We want the maximum atomic spin moment of MgNiO2 (R-3m) to equal 1.54 μB, within 0.01 μB. The setting we vary is the thickness of a film with (11-20) faces. Each run is a PBE calculation in Quantum ESPRESSO 7.5. Only the following settings can be chosen for a run: 4.5, 6, 7.5 and 9 Å.

The first run is at 4.5 Å. It gives 1.11 μB.

A result that is too low at the outermost setting leaves only one direction open. The subsequent run therefore used 6 Å, for which the value was 1.47 μB.

We are getting closer. To reach the target, we go further, to 7.5 Å. This yields 1.52 μB.

The last step went the right way. It did not go far enough. So we continue to 9 Å, which gives 1.54 μB.

This value lies within the tolerance. The search ends after four runs.